## Exercise: finding a wanted band gap among crystals that contain rubidium

The task is to find, among 14 crystals that contain rubidium, a crystal with a band gap of 0.448 eV, within 0.100 eV. The band gap is computed for one candidate after another, using HSE03 in VASP 6.6.1. The crystal structures were relaxed beforehand with PBEsol.

For all candidates, the mean atomic mass is known in advance. The values are as follows.

```
candidate             mean atomic mass (u)
Rb2GaAuCl6 (Fm-3m)                   65.03
CsRbO2 (Imm2)                        62.59
Rb4CuIrC4 (P-3m1)                    64.57
Rb2Te (antifluorite)                 99.51
CsRb3CuIrC4 (P3m1)                   69.31
Rb2S (antifluorite)                  67.67
RbNaTiO3 (C2/c)                      34.05
CsRbSnCl6 (R-3m)                     61.09
CsRbSnI6 (F-43m)                    122.05
RbPb2AsBr2 (P-6m2)                  122.43
Rb2InAgBr6 (Fm-3m)                   87.30
Rb2TeBr3Cl3 (R3m)                    71.62
Rb4MoS4 (P-43m)                      62.90
Rb4KNaAu2O2 (P4/mmm)                 82.99
```

We can use a trend found in earlier results for crystals that contain rubidium. In these crystals, the band gap is mostly smaller where the mean atomic mass is higher. That guides our choice.

A first calculation for Rb2S yields a band gap of 2.813 eV.

That value is too high. A higher mean atomic mass should help, so we try Rb2Te (99.51 u). The result is 2.548 eV.

This is too high. So we choose a crystal with a higher mean atomic mass: RbPb2AsBr2, with 122.43 u. It gives 0.389 eV.

The result agrees with the target 0.448 eV within the tolerance. The search ends with this crystal after three runs.